This search covers 11 crystals that contain cadmium. The target is an elastic constant C13 of 51.0 GPa, within 4.0 GPa, and each candidate gets its own MACE-MPA-0+D3(BJ) run in MACE. Earlier calculations give the formation energy of each candidate. They are listed below.

```
candidate     structure  formation energy (eV/atom)
ZrCdAu6S6            R3                      -0.258
Ga4CdSb4S           R3m                      -0.212
AlCd2AgTe4        I-42m                      -0.311
In2CdSnO6         P-3m1                      -1.558
In3TlCdAs4Se        R3m                      -0.186
CdTe           wurtzite                      -0.358
Zn2Be3Cd2Se7        R3m                      -0.603
Zn2Cd2TeSe3         R3m                      -0.511
AlInCdO4            R3m                      -2.091
MgZnCdTe3          P3m1                      -0.499
LiAlCd2Te4        I-42m                      -0.508
```

Earlier results show a trend for crystals that contain cadmium. A higher formation energy usually comes with a lower elastic constant C13. We choose candidates with this in mind. The first candidate is Zn2Cd2TeSe3. Its elastic constant C13 comes out as 32.5 GPa. Below target. Zn2Be3Cd2Se7 has a lower formation energy, -0.603 eV/atom, and gives 41.0 GPa. Since the result is too low, the next candidate has a lower formation energy: In2CdSnO6, at -1.558 eV/atom, giving 124.9 GPa. Across three runs, the search did not reach its goal. The data and the guiding rule place the wanted formation energy between -1.558 eV/atom and -0.603 eV/atom. There is no untried candidate in that interval. The nearest value was 41.0 GPa, for Zn2Be3Cd2Se7.